## Pd (fcc): adjusting the share of Pd replaced by Pt to reach a set volume per atom

Using SIESTA 5.4.2 and PBE, we search for the share of Pd replaced by Pt at which Pd (fcc) reaches a volume per atom of 15.23 Å³ within 0.01 Å³. Calculations are available only at the following settings: 0, 25, 50, 75 and 100 %.

The first run, at 75 %, gives 15.47 Å³. The value is too high, but one result does not show the direction. A second run at 50 % gives 15.34 Å³.

The linear estimate from the last two runs is about 29 %. Taking the nearest setting, 25 %, we find 15.26 Å³. That step went the right way but not far enough, so the next run is at 0 %, further on. It gives 15.23 Å³. We have reached the target of 15.23 Å³ within the tolerance, so we stop.